The target is a maximum zone-centre phonon frequency without LO shift of 206.9 cm⁻¹, with a tolerance of 10.0 cm⁻¹. We compute candidates from 8 crystals of two elements one after the other, using MACE-MPA-0+D3(BJ) in MACE 0.3.16. Earlier calculations give the bulk modulus for every candidate, as the following table shows.

```
candidate	structure	bulk modulus (GPa)
InS	P6_3/mmc	38
Bi3Sb5	R3m	30
TiO2	I4_1/amd	181
WS2	R3m	60
GaSb	zinc blende	54
SiO2	rutile	296
GaP	zinc blende	83
ZnSe	zinc blende	65
```

Among crystals of two elements, a higher bulk modulus mostly goes with a higher maximum zone-centre phonon frequency without LO shift, according to earlier results. We use this to pick the next candidate.

The search opens with Bi3Sb5. Its maximum zone-centre phonon frequency without LO shift is 133.1 cm⁻¹.

This is too low, so we take a crystal with a higher bulk modulus next: GaSb, whose bulk modulus is 54 GPa. It gives 209.6 cm⁻¹.

The result lies within the tolerance. We take this crystal as the answer and end the search.